Which of 14 crystals of three elements has a volume per atom of 23.238 Å³, within 0.800 Å³? I calculate the volume per atom with PBE in VASP, one candidate at a time.

For every candidate, the mean atomic mass is known in advance and given below.

| candidate | structure | mean atomic mass (u) |
|---|---|---|
| Hf6Be15Co8 | Fm-3m | 58 |
| Zn3Cu7Au2 | P321 | 86 |
| Nb2CN | Imma | 53 |
| GaAlN2 | Ima2 | 31 |
| TaMnSb | Pnma | 119 |
| Sb2Te2S | P2_1/m | 106 |
| MnCr4Si3 | I4/mcm | 43 |
| NbGaC2 | P3m1 | 47 |
| Ag8SeS3 | Pm-3m | 87 |
| BaPb3Se4 | Pm-3m | 134 |
| PdTeSe | P2_1/c | 104 |
| V2AlCu | P3m1 | 48 |
| Al2NiCu | P-6m2 | 44 |
| Ni21Sb2C6 | Fm-3m | 53 |

Earlier results for crystals of three elements show that those with a higher mean atomic mass mostly have a larger volume per atom. I use this to choose the next candidate. The first candidate is Ag8SeS3, with a volume per atom of 20.689 Å³. Below the target. A crystal with a higher mean atomic mass comes next, PdTeSe with 104 u, giving 23.180 Å³. That matches the target of 23.238 Å³ within the tolerance, and I stop after two runs.